Here the candidates are 12 crystals that contain scandium, and the target is an effective hole mass of 1.086 mₑ within 0.060 mₑ. We compute it with PBE in CP2K for one crystal at a time. The band gap of every candidate is already known from previous calculations. The values are collected here:

| candidate | structure | band gap (eV) |
|---|---|---|
| Sc4InN5 | I4/m | 0.98 |
| Sc2InBN4 | Cm | 0.72 |
| Sc3InN4 | Cmmm | 0.79 |
| ScAl2Ga3As6 | P3m1 | 0.71 |
| YSc2In2N5 | R-3m | 1.32 |
| LuSc2Al3O9 | Cmmm | 1.56 |
| YSc2InN4 | P4mm | 0.44 |
| ScAlGa2Se6 | R3 | 0.47 |
| ScAl2N3 | P3m1 | 2.92 |
| YScAl8In2N12 | Cm | 2.53 |
| CaSc2TiO6 | R3 | 3.40 |
| LaYSc2O6 | P-3m1 | 3.20 |

In earlier work on crystals that contain scandium, crystals with a larger band gap mostly had a larger effective hole mass. We rely on this trend, within crystals that contain scandium, to pick the next candidate. The first calculation, for Sc4InN5, gives 0.437 mₑ. With the value too low, the next choice is YScAl8In2N12, which has a larger band gap of 2.53 eV and gives 1.519 mₑ. Drawing a straight line through the last two results, we expect the target at a band gap of roughly 1.91 eV. We take LuSc2Al3O9 (1.56 eV) and obtain 0.717 mₑ. The search ends here without a match. From the results so far and the rule we used to guide the search, the crystal we want should have a band gap between 1.56 eV and 2.53 eV, but none of the untried candidates falls in that range. The closest result was that of LuSc2Al3O9, at 0.717 mₑ.